Among 10 crystals that contain titanium, a crystal with a minimum direct gap of 0.50 eV, within 0.06 eV, is sought. Each candidate is calculated in turn with PBE using the unnamed plane-wave code.

Earlier calculations give the following values of formation energy for the candidates.

<table>
<tr><th>candidate</th><th>structure</th><th>formation energy (eV/atom)</th></tr>
<tr><td>TiS2</td><td>Pca2_1</td><td>-1.118</td></tr>
<tr><td>TiTa2SnO8</td><td>I-42m</td><td>-2.404</td></tr>
<tr><td>TiWO5</td><td>I4mm</td><td>-2.412</td></tr>
<tr><td>HfTiO4</td><td>R-3m</td><td>-3.031</td></tr>
<tr><td>TiSO5</td><td>Pnma</td><td>-2.034</td></tr>
<tr><td>TiO2</td><td>rutile</td><td>-3.017</td></tr>
<tr><td>Ba2ZrTiO6</td><td>P4/mmm</td><td>-3.179</td></tr>
<tr><td>KScTi2O6</td><td>Fm-3m</td><td>-2.650</td></tr>
<tr><td>Ca2TiSnO6</td><td>Pmm2</td><td>-2.580</td></tr>
<tr><td>HfTiInCuO6</td><td>R3</td><td>-2.268</td></tr>
</table>

Earlier results for crystals that contain titanium show that a higher formation energy mostly comes with a smaller minimum direct gap. This trend guides the choice of candidates.

The first candidate is KScTi2O6, with a calculated minimum direct gap of 1.15 eV.

With the result too high, the search turns to a higher formation energy. HfTiInCuO6, with -2.268 eV/atom, gives 1.11 eV.

Since the value exceeds the target, a crystal with a higher formation energy is chosen next. This is TiSO5, at -2.034 eV/atom, which gives 2.19 eV.

Against the rule of thumb, TiSO5 moved the result away from the target. The formation energy is therefore not the only factor, and the search goes on. Since the value exceeds the target, a crystal with a higher formation energy is chosen next. This is TiS2, at -1.118 eV/atom, which gives 0.52 eV.

This lies inside the tolerance, which identifies this crystal as the one sought.